Calculations with r2SCAN, performed in the unnamed code, were used to establish at which isotropic strain the shortest interatomic distance of Ti3Al (P6_3/mmc) came to 2.96 Å within a tolerance of 0.01 Å. Runs were possible only at the following settings: -3.43, -0.82, 0, +0.49 and +5.44 %.

The search began at 0 %, where the result was 2.81 Å.

The current value was too low, and because stretching the lattice lengthens the bonds, the search turned to the side this implied. At +5.44 % the result was 2.96 Å. With 2.96 Å at +5.44 %, the target of 2.96 Å was met. In total, two runs were made.